At what pressure does the minimum optical phonon frequency of Lu (hcp) reach 62 cm⁻¹, within 1 cm⁻¹? Calculations with PET-MAD-S 1.6 in UPET answer this. For this search, the available settings are 0, 2, 4 and 8 GPa. Values in between cannot be calculated.

At 0 GPa, the first run gives 51 cm⁻¹.

The first run used the setting at one end of the range. Its result was too low. Only settings on one side remain, so 2 GPa comes next. It gives 53 cm⁻¹.

That step went the right way, but not far enough. So 4 GPa, further on, comes next. It gives 56 cm⁻¹.

A straight line through the last two runs reaches the target near 8.0 GPa. The closest available setting is 8 GPa. It gives 62 cm⁻¹.

Close enough. The target of 62 cm⁻¹ is reached, and the search ends after four runs.